The aim is to find, among 12 crystals of space group Pm-3m, a crystal whose Debye temperature is 283.05 K to within 20.00 K. Each candidate is calculated in turn with MACE-MPA-0 using MACE. The table below gives the mean atomic mass of each candidate, which is already available.

| candidate | mean atomic mass (u) |
|---|---|
| Ca3MnO4 | 29.90 |
| Mg3SnSe4 | 63.44 |
| Cr3AlN | 39.40 |
| CaB6 | 14.99 |
| Ca4SeO3 | 35.91 |
| TaO | 98.47 |
| ZrHf3C4 | 84.34 |
| Cd4Se3S | 89.83 |
| Cd4S3O | 70.23 |
| CdPb3S4 | 107.78 |
| Sc4O | 39.16 |
| ScAl3N4 | 22.74 |

Earlier results for crystals of space group Pm-3m show that those with a higher mean atomic mass mostly have a lower Debye temperature, which helps guide the choice of the next candidate. For the first candidate, Cr3AlN, the calculated Debye temperature is 522.99 K. Being too high, this calls for a candidate with a mean atomic mass that is higher. Cd4S3O, at 70.23 u, gives 284.04 K. That matches the target of 283.05 K, and the search ends after two runs.